This section searches 12 crystals of four elements for a crystal with a minimum direct gap of 1.07 eV, allowing a deviation of 0.04 eV. Calculations with RPBE+D3 in GPAW are carried out for one candidate after another. All structures had first been relaxed using PBEsol, and these calculations start from the relaxed geometries.

The mean atomic mass of each candidate is already known and is listed in the table below.

```
candidate	structure	mean atomic mass (u)
GaInCu2Te4	I-4	102.75
KSr2AsI2	P-6m2	90.51
Al2GaInSb4	Amm2	90.69
ZnCu2SiTe4	I-42m	91.37
MgHg2Te2S	Imm2	118.79
GaInCu2S4	I-4	54.98
AlGa3As3P	Pm	61.49
Mg2Cd4Te3Se3	P3m1	93.16
Al2GaInP4	Amm2	45.30
CdSiCS	P3m1	46.14
AlBAsN	R3m	31.68
CdCu2SiTe4	I-42m	97.25
```

Earlier results for crystals of four elements show that those with a higher mean atomic mass mostly have a smaller minimum direct gap. This guides the choice of candidates.

1. Starting with ZnCu2SiTe4, the search obtains a minimum direct gap of 0.34 eV.
2. The result lies below the target, so the search turns to Al2GaInP4, whose mean atomic mass of 45.30 u is lower. Its calculated value is 1.50 eV.
3. A linear estimate from the last two results suggests a mean atomic mass of roughly 62.38 u. The closest remaining candidate is AlGa3As3P (61.49 u), which yields 1.07 eV.

This crystal meets the target of 1.07 eV within the tolerance, and the search ends after three runs.